The task is to find the biaxial strain in the (0001) plane that brings the density of GePbCS (P3m1) to 6.871 g/cm³, within 0.009 g/cm³. Each run is a calculation with PBE+D3(BJ) in GPAW. The choice of setting is limited. A run can be made at -1.5, -1, -0.5 and 0 % only.

The first run, at -1 %, gives 6.816 g/cm³. So far the result is too low. It is known that stretching a crystal usually lowers its density. The search therefore moves to -1.5 %. The value there is 6.875 g/cm³. This lies within the tolerance of the target, so the search ends.